It was to be determined at which biaxial strain in the (0001) plane the band gap of ZrHf2Se5S (P3m1) comes to 0.35 eV within 0.01 eV. Calculations were performed with GPAW 26.7.0 at the PBE+D3(BJ) level. For this search, computations are limited to the settings -1.6, 0, +0.8 and +1.6 %.

Initially, 0 % was used, and 0.24 eV was obtained.
The first value lies below the target. To establish which way to proceed, a second run was carried out at -1.6 %. The result was 0.00 eV.
The last two results, joined by a straight line, place the target at about +0.73 %. At +0.8 %, the nearest setting available, 0.32 eV was obtained.
The last step went in the right direction but not far enough. The next run was therefore made further on, at +1.6 %, and gave 0.35 eV.
With 0.35 eV at +1.6 %, the target of 0.35 eV is met. The search required four runs.

The following table lists every run in the sequence in which it was carried out.

| strain (%) | band gap (eV) |
|---|---|
| 0 | 0.24 |
| -1.6 | 0.00 |
| 0.8 | 0.32 |
| 1.6 | 0.35 |